The task is to identify which of 8 crystals of space group P-3m1 has a transverse speed of sound within 0.04 km/s of 1.45 km/s, calculating the transverse speed of sound with r2SCAN+D3(BJ) in the unnamed code for one candidate at a time.

The following table gives the known mean atomic mass of every candidate.

| candidate | mean atomic mass (u) |
|---|---|
| AlInCu2O4 | 42 |
| Y2O3 | 45 |
| ScGaAu2S4 | 80 |
| ScGaAu2O4 | 72 |
| ScInCu2O4 | 44 |
| LuInCu2O4 | 60 |
| GaInCu2O4 | 47 |
| ScGaAu2Se4 | 103 |

Within crystals of space group P-3m1, earlier results link a higher mean atomic mass to a lower transverse speed of sound in most cases. Candidates are chosen with this in mind.

For GaInCu2O4, the first candidate, the transverse speed of sound comes out at 2.70 km/s.

Too high. Next is ScGaAu2Se4, whose mean atomic mass is higher at 103 u. Result: 1.47 km/s.

With this result the crystal in question is found, after two runs.